### Density of WMoSe4 (P-6m2) tuned by biaxial strain in the (0001) plane

The question was at which biaxial strain in the (0001) plane the density of WMoSe4 (P-6m2) came to 8.769 g/cm³, within 0.030 g/cm³. This was answered by GFN1-xTB calculations in tblite 0.8.0. The runs were limited to -1.5, 0, +1.5 and +3 %. No other settings were possible.

The series began at 0 %, with a result of 8.520 g/cm³. Result too low. Because stretching a crystal usually lowers its density, the search moved to -1.5 %, which returned 8.748 g/cm³. This result was close enough to the target of 8.769 g/cm³, within the tolerance, and the search was finished.